For AlGa3Sb4 (P3m1), we look for the pressure at which the minimum direct gap comes to 1.826 eV, allowing a deviation of 0.020 eV. Each run uses r2SCAN0 in VASP 6.6.1. All geometries come from an earlier relaxation with PBE. Calculations are available only at the following settings: 0, 2, 4 and 6 GPa.

To start, we try 0 GPa, which gives 1.498 eV.

Here the first result is too low, and it came from an extreme setting. That leaves settings on one side only. Taking 4 GPa next, we obtain 1.823 eV.

That value lies close enough to the target of 1.826 eV, and the search stops after two runs.